Aim: find the strain along [100] under uniaxial stress at which NbVO4 (Cmmm) has a mean nearest-neighbour distance of 1.9659 Å, within 0.0007 Å. Calculations with PBEsol in VASP. Available settings for the runs: -3.6, -2.4, -1.2 and 0 %. No other values can be run.

Starting at 0 %, the result is 1.9715 Å. Value too high at this point. Because stretching a crystal usually moves its atoms apart, the correction points toward -1.2 %. Run at -1.2 %: 1.9659 Å. The target was 1.9659 Å, and this result is within tolerance. Done.